The aim is the biaxial strain in the (001) plane that brings the effective electron mass of TiO2 (C2/m) to 1.66 mₑ within 0.01 mₑ. The calculations use LDA in CP2K. Calculations are available only at -3, -1.5, 0 and +1.5 %.

We begin at 0 %, which gives 1.86 mₑ.

This is above the target, and a single run does not show which way to move, so a second run is made at -1.5 %. It gives 1.70 mₑ.

We continue in the same direction to -3 %, since the previous step did not go far enough. This gives 1.63 mₑ.

The target of 1.66 mₑ lies between the results for -3 % and -1.5 %, which are neighbouring settings, but neither is within the tolerance. The closer one is -3 %, with 1.63 mₑ. Linear interpolation between the two reaches the target at about -2.4 %.